We search 8 crystals that contain carbon for one with a bulk modulus of 53 GPa to within 7 GPa. Candidates are calculated one after another using WC in SIESTA 5.4.2.

Values of the formation energy are already available for all candidates from earlier calculations and are summarized in the following table.

| candidate | structure | formation energy (eV/atom) |
|---|---|---|
| CaIn2C2 | P2/m | 0.84 |
| CaAl2C2 | P2/m | 0.16 |
| HfC | rock salt | -1.08 |
| SiC | zinc blende | -0.27 |
| SiC | P6_3mc | -0.26 |
| SiC | wurtzite | -0.25 |
| SiC | rock salt | 0.43 |
| GePb2C | R3m | 1.04 |

Among crystals that contain carbon, a higher formation energy has mostly gone together with a lower bulk modulus in earlier results, and the choice of candidates is guided by this.

A first calculation for SiC (P6_3mc) yields 219 GPa. Since the result is too high, the next candidate should have a higher formation energy. We choose GePb2C, with 1.04 eV/atom, and obtain 53 GPa. The search thus ends with this crystal, which meets the target within the tolerance.